The target is a minimum direct gap of 1.968 eV for TiCoSb (half-Heusler), within 0.006 eV. The corresponding pressure is located by a sequence of r2SCAN calculations in VASP. Only the settings 0, 2, 4 and 8 GPa are accessible to the calculations.

The search begins at 0 GPa, where the value is 1.913 eV. The search began at an extreme of the available settings. The value obtained there was too low, which leaves only settings on one side. Of these, 4 GPa is taken next and gives 1.972 eV.

Since this is within the tolerance, the search terminates here, having required two runs. From interpolation between the calculated points, a value of exactly 1.968 eV corresponds to about 3.73 GPa.